Selecting a crystal with a target band gap from crystals that contain selenium

The aim is to identify, among 9 crystals that contain selenium, one with a band gap of 1.8 eV within 0.1 eV, and to this end the candidates are calculated one at a time with PBEsol in the unnamed code. For each of the candidates, the formation energy is known from previous calculations, as summarised in the table that follows.

| candidate | formation energy (eV/atom) |
|---|---|
| FeAsSe (P2_1/c) | -0.4287 |
| MgSeO4 (Cmcm) | -1.4840 |
| MgGa2Se4 (I-4) | -0.7623 |
| PtSe2 (Pa-3) | -0.2417 |
| Mg4Te3Se (Pm) | -0.9136 |
| Zn2Hg2TeSe2S (R3m) | -0.3609 |
| Cd3Ni3Se4 (Pm) | -0.2103 |
| ZnSnSe2 (R-3m) | -0.4029 |
| Ge2SnTe2Se (P1) | -0.1903 |

Among crystals that contain selenium, a higher formation energy has mostly gone together with a smaller band gap in earlier results, which provides a guide for the search. The first crystal calculated is MgSeO4, which gives 3.1 eV. The result lies above the target, so the next candidate should have a higher formation energy. This is Mg4Te3Se, whose formation energy is -0.9136 eV/atom, and it yields 2.0 eV. The last two results, joined by a straight line, point to a formation energy of about -0.8099 eV/atom. The search therefore continues with MgGa2Se4, whose formation energy of -0.7623 eV/atom is the closest among those left, and obtains 1.9 eV. This is accordingly the crystal that the search set out to find.